The task is to find the pressure at which ZrAg (P4/nmm) has a mean nearest-neighbour distance of 2.878 Å, within 0.004 Å, using optB88-vdW calculations in SIESTA 5.4.2. Here the choice is restricted: a run can be set up at 0, 3, 6, 9 and 12 GPa, but nowhere else.

Starting at 0 GPa, the calculation gives 2.924 Å.

The result so far is too high, and physics points the way: pressure usually brings the atoms closer together. Moving accordingly to 6 GPa gives 2.877 Å. With that, the target of 2.878 Å is met within the tolerance after two runs.